At which biaxial strain in the (001) plane does the density of In2CdO4 (spinel) come to 6.547 g/cm³, within 0.005 g/cm³? This was determined from SevenNet-l3i5 calculations in SevenNet. Apart from 0, +0.8, +1.6 and +2.4 %, no settings are accessible to the runs.

The first run, at +1.6 %, gives 6.580 g/cm³. The value so far is too high. Since stretching a crystal usually lowers its density, the next run uses +2.4 %, which gives 6.547 g/cm³. The target of 6.547 g/cm³ is thus met within tolerance, and the search stops here.